Calculations with VASP 6.6.1 at the PBEsol level are used to find the strain along [001] under uniaxial stress at which WMo7 (Im-3m) has a density of 11.676 g/cm³ ± 0.010 g/cm³. Runs exist for -3, -2, -1 and 0 % only. Other settings are not covered.

At 0 %, the first calculation yields 11.537 g/cm³. The current value is too low. Since stretching a crystal usually lowers its density, the next setting is -2 %, which gives 11.648 g/cm³. The value moved toward the target but did not reach it, so -3 % is tried next. It gives 11.701 g/cm³. Between -3 % and -2 %, which are neighbours in the set of settings, the result crosses 11.676 g/cm³ without coming within the tolerance. Closest: -3 %, 11.701 g/cm³. Estimated position of 11.676 g/cm³ by linear interpolation: about -2.5 %.